## Crystals of three elements screened by effective hole mass

This search looked for a crystal among 12 crystals of three elements whose effective hole mass came to 1.97 mₑ within 0.07 mₑ, calculating each candidate in turn with PBEsol in GPAW 26.7.0. The band gap of each candidate was known from earlier calculations and is listed in the table below.

| candidate | structure | band gap (eV) |
|---|---|---|
| Au4PF | P-43m | 0.356 |
| Si4Ge5Sn | I-4 | 0.490 |
| CuAgBr2 | P3m1 | 0.336 |
| Sb3AsS3 | R3m | 1.429 |
| Ca3ZnF8 | Pm-3m | 5.022 |
| LaH2F | P4/mmm | 1.946 |
| PtGeO3 | Cc | 0.390 |
| Zn5Te2Se3 | Imm2 | 0.799 |
| PbZrO3 | P4mm | 2.075 |
| KZnSb | P6_3mc | 0.318 |
| LiMgAs | half-Heusler | 1.253 |
| ZrTiO4 | Cmmm | 2.141 |

Since earlier results for crystals of three elements had mostly paired a larger band gap with a larger effective hole mass, this relation was used to pick the next candidate.

The first candidate, PbZrO3, gave an effective hole mass of 0.55 mₑ.

This was too low, so a crystal with a larger band gap came next: Ca3ZnF8, with 5.022 eV. It gave 2.92 mₑ.

A result that high called for a smaller band gap. The next candidate, ZrTiO4, with a band gap of 2.141 eV, gave 1.99 mₑ.

This crystal met the tolerance, and the search stopped after three runs.